Which of 11 crystals of space group P1 that contain sulfur has a band gap within 0.06 eV of 1.42 eV? Candidates are calculated one by one with PBEsol in Quantum ESPRESSO 7.5.

Earlier calculations provide the formation energy of all candidates. They are collected in the table below.

| candidate | formation energy (eV/atom) |
|---|---|
| Zn4Cd6TeSe3S6 | -0.62 |
| AlGaIn2S6 | -0.70 |
| Mg2Ag4Ge2Te5S3 | -0.30 |
| Zn2Cd3TeSeS3 | -0.59 |
| Li2SnS2O | -1.18 |
| Sn6Te3SeS4 | -0.34 |
| Cd10Hg2Te10SeS | -0.35 |
| Pd4TeSeS6 | -0.28 |
| Fe4SbAs3S4 | -0.55 |
| Hg4TeSeS2 | -0.15 |
| SiGeSO3 | -1.79 |

The candidates are crystals of space group P1 that contain sulfur. For such crystals of space group P1 that contain sulfur, earlier results link a higher formation energy with a smaller band gap in most cases. The choice relies on this link.

Starting with Pd4TeSeS6, the result is 0.00 eV.

Below target. Next is AlGaIn2S6, chosen for its lower formation energy (-0.70 eV/atom), with the result 1.43 eV.

The value falls inside the tolerance. This is the crystal the search was for.